This search went through 13 films with (11-20) faces to find one with an electron affinity of 3.559 eV, within 0.100 eV, with the electron affinity obtained for each candidate in turn from r2SCAN calculations in the unnamed code. The geometries came from an earlier relaxation with PBE.

Earlier calculations had given the band gap for every candidate. The values were as follows.

```
candidate,crystal structure,film,band gap (eV)
Ga2InSbAs2(11-20),P3m1,10.7 Å,0.96
LaAgO2(11-20),P6_3/mmc,5.8 Å,2.44
In5As4N(11-20),R3m,6.3 Å,0.69
In2SbP(11-20),P3m1,4.4 Å,1.87
BaCaGa4P4(11-20),P-3m1,7.9 Å,0.30
ZnCdSe2(11-20),R3m,4.2 Å,2.49
Zn3GeO4(11-20),R3m,8.5 Å,1.28
RbScO2(11-20),P6_3/mmc,6.6 Å,2.90
In2AsP(11-20),R3m,6.4 Å,0.87
Al2Ga2InSb5(11-20),R3m,8.9 Å,0.98
Ga2AsN(11-20),R3m,3.6 Å,2.27
Zn3CdS4(11-20),P3m1,9.8 Å,2.62
NaLaSeO(11-20),R3m,4.0 Å,3.11
```

Among films with (11-20) faces, earlier results indicated that the electron affinity was mostly smaller where the band gap was larger. The search was guided by this.

RbScO2(11-20) was taken first, and its electron affinity came out at 0.599 eV.

The result was below the target, and we moved to a smaller band gap with In5As4N(11-20) (0.69 eV), which gave 4.422 eV.

A linear estimate based on the last two results gave a band gap of about 1.19 eV. Zn3GeO4(11-20), with 1.28 eV, came nearest of the candidates left and gave 4.471 eV.

With Zn3GeO4(11-20), the result moved away from the target although the rule of thumb suggested otherwise, so the band gap was not the only factor at work. The search continued. Because the last result was too high, In2SbP(11-20), with a larger band gap of 1.87 eV, was calculated next and gave 3.579 eV.

That result matched 3.559 eV within the tolerance, so the search stopped after four runs.